We ask at which biaxial strain in the (100) plane the band gap of CdCu2SiTe4 (I-42m) reaches 0.28 eV, within 0.01 eV, and answer this with calculations using LDA in SIESTA. We restrict the runs to -4.5, -3, -1.5 and 0 %, and no intermediate settings are computed.

The first run, at 0 %, gives 0.41 eV. With the first run at the edge of the range and its value too high, every remaining candidate lies on one side. The search turns to -3 % and obtains 0.34 eV.

Drawing a straight line through the two latest results puts the target near -5.6 %. At -4.5 %, the closest setting on offer, the result is 0.28 eV. This meets the target of 0.28 eV within the tolerance, so no further runs are needed.

The table below lists every run described above, in the order in which it was made.

```
strain (%)	band gap (eV)
0	0.41
-3	0.34
-4.5	0.28
```